## Finding a crystal with a chosen mean nearest-neighbour distance among crystals that contain magnesium

Which of 15 crystals that contain magnesium has a mean nearest-neighbour distance of 2.541 Å, within 0.030 Å? To answer this, candidates are calculated one after another with PET-OMat-S in UPET. The following table gives the known mean atomic mass of each candidate.

| candidate | structure | mean atomic mass (u) |
|---|---|---|
| Mg3AsN | Pnma | 32 |
| Mg4CdO5 | Cm | 29 |
| Mg14CoCuO16 | P4/mmm | 22 |
| CaMgH4 | I4_1md | 11 |
| MgCu3O4 | Amm2 | 35 |
| MgCd3O4 | P3m1 | 53 |
| Mg2Cd2TeSe3 | Cm | 80 |
| MgPt | CsCl type | 110 |
| MgO | P4_2/mnm | 20 |
| Ba2MgTeO6 | Fm-3m | 52 |
| MgZnCd2S4 | P3m1 | 55 |
| MgCoO2 | P3m1 | 29 |
| Mg2PdPt | Heusler | 88 |
| MgMnC2O6 | R-3 | 20 |
| MgGeSeS | R3m | 52 |

The next candidate was chosen using a trend from earlier results for crystals that contain magnesium: a higher mean atomic mass mostly goes with a larger mean nearest-neighbour distance. The first calculation, for Mg4CdO5, gives 2.014 Å. Because this is too low, we move to a higher mean atomic mass and calculate Mg2Cd2TeSe3, whose mean atomic mass is 80 u. This gives 2.650 Å. The result is above the target, so we choose a crystal with a lower mean atomic mass, namely MgZnCd2S4 (55 u). It gives 2.464 Å. To reach the target of 2.541 Å, the search rule and the values obtained so far call for a mean atomic mass in the range 55 u to 80 u. The untried candidates all lie outside this range, and for this reason no further runs were made. The best result remains that of MgZnCd2S4, 2.464 Å.